Selecting from crystals that contain antimony by their minimum direct gap

We look for a minimum direct gap of 1.02 eV, to within 0.06 eV, among 9 crystals that contain antimony, calculating the candidates one by one with HSE03 in the unnamed code. The geometries were not relaxed in this step, but earlier with PBE+D3(BJ). The mean atomic mass needs no new calculation. The values for all candidates are these:

```
candidate,structure,mean atomic mass (u)
NbSbC2,R3m,59.7
TaSbC2,R3m,81.7
InSb3Te2Se3S,Cm,100.4
Bi3SbTe3Se3,Pm,136.8
BiSb3Te2Se3S,Cm,109.8
Bi3SbTe3Se3,R3m,136.8
Sc3SbTe3Se3,Pm,87.6
BiSbTe3,R3m,142.7
Sb2Br3Cl3,Pm,73.7
```

Previous results for crystals that contain antimony point to a simple trend, in which those with a higher mean atomic mass mostly have a smaller minimum direct gap. The choice of candidates follows this trend. Our first choice is TaSbC2. Its minimum direct gap is 1.89 eV. Too high, so we move to a higher mean atomic mass and try BiSb3Te2Se3S (109.8 u). Its result is 0.69 eV. Going by a linear estimate through the last two results, the target lies at a mean atomic mass near 102.1 u. Among the remaining crystals, InSb3Te2Se3S is closest with 100.4 u, and it gives 0.79 eV. That is too low, so next comes a crystal with a lower mean atomic mass: Sc3SbTe3Se3, whose mean atomic mass is 87.6 u. It gives 1.44 eV. No untried candidate has a mean atomic mass between 87.6 u and 100.4 u, which is where the results so far and the search rule place the wanted crystal. The search therefore closes here, after four runs, with InSb3Te2Se3S's 0.79 eV as the closest result.